This example searches 12 crystals that contain gallium for a shear modulus of 44.61 GPa, within 0.60 GPa. Using UPET 0.3.1 with PET-MAD-S 1.6, we calculate the candidates one by one. The table below lists the formation energy of each candidate, taken from earlier calculations.

| candidate | formation energy (eV/atom) |
|---|---|
| Ga4SbAsP2 (Pmm2) | -0.38 |
| Al4Ga4SbP7 (Pm) | -0.56 |
| Al5Ga2InSb2As6 (Pm) | -0.44 |
| AlGaIn2SbAs3 (Pm) | -0.35 |
| AlGa4P5 (Imm2) | -0.56 |
| GaIn5SbP5 (Pmm2) | -0.33 |
| AlGa2InSb4 (Cm) | -0.22 |
| GaIn7As4P4 (Pmm2) | -0.38 |
| GaInS2 (P4/mmm) | -0.50 |
| Ga4InAs4N (R3m) | -0.34 |
| AlGa2As3 (I-4m2) | -0.50 |
| Ga2In2SbAs3 (R3m) | -0.34 |

Earlier results for crystals that contain gallium show that those with a higher formation energy mostly have a lower shear modulus, and this guides the choice of candidates. The search starts with AlGaIn2SbAs3, which gives 29.36 GPa. As the value falls short of the target, a crystal with a lower formation energy is chosen next. This is Al4Ga4SbP7, at -0.56 eV/atom, and the result is 44.62 GPa. With this result the search ends: this crystal is the one that was looked for.